## Biaxial strain in the (001) plane required for a target Fermi velocity in NiIrSi2 (Pmm2)

A target Fermi velocity of 5.60 ×10⁵ m/s, with a tolerance of 0.01 ×10⁵ m/s, is set for NiIrSi2 (Pmm2). The required biaxial strain in the (001) plane is located by calculations with r2SCAN in VASP. The geometries used here were obtained from an earlier relaxation with PBEsol. No settings other than -1, 0, +1 and +2 % can be used for runs.

The first run, at 0 %, gives 5.68 ×10⁵ m/s. The value exceeds the target. Since the direction is not known from a single run, a second run is made at +2 %, giving 5.50 ×10⁵ m/s.

A linear estimate from the last two runs places the target at about +0.9 %. The run is made at +1 %, the nearest available setting, and gives 5.60 ×10⁵ m/s. With this, 5.60 ×10⁵ m/s is reached within the tolerance, and no further setting is tried.